Using revTPSS in VASP 6.6.1, we calculate the density of states near the Fermi level of 10 crystals that contain boron one after another until one reaches 0.115 states/eV per atom within 0.020 states/eV per atom.

Each candidate's mean atomic mass, known in advance, appears in the table below.

```json
[
  {"candidate": "CrB", "structure": "I4_1/amd", "mean atomic mass (u)": 31.4},
  {"candidate": "CoNiB", "structure": "Fmmm", "mean atomic mass (u)": 42.8},
  {"candidate": "BAs", "structure": "NiAs type", "mean atomic mass (u)": 42.9},
  {"candidate": "MoB", "structure": "Cmcm", "mean atomic mass (u)": 53.4},
  {"candidate": "YB6", "structure": "Pm-3m", "mean atomic mass (u)": 22.0},
  {"candidate": "ScB2", "structure": "P6/mmm", "mean atomic mass (u)": 22.2},
  {"candidate": "B2SbN", "structure": "P3m1", "mean atomic mass (u)": 39.3},
  {"candidate": "Sc3InB", "structure": "Pm-3m", "mean atomic mass (u)": 52.1},
  {"candidate": "WB2", "structure": "P6/mmm", "mean atomic mass (u)": 68.5},
  {"candidate": "Sc2BC2", "structure": "I4/mmm", "mean atomic mass (u)": 24.9}
]
```

We rely on earlier results for crystals that contain boron, in which a higher mean atomic mass mostly accompanies a higher density of states near the Fermi level, to select among the candidates.

1. For WB2, the first candidate, we obtain a density of states near the Fermi level of 0.451 states/eV per atom.
2. This is too high, so we turn to a crystal with a lower mean atomic mass: Sc3InB, with 52.1 u, gives 0.932 states/eV per atom.
3. For Sc3InB, the value departs from the target instead of approaching it, so mean atomic mass only partly guides the choice. We proceed with further candidates. To bring the value down, we select YB6, whose mean atomic mass of 22.0 u is lower, and obtain 0.120 states/eV per atom.

With this result, the search finds the crystal that matches the target of 0.115 states/eV per atom.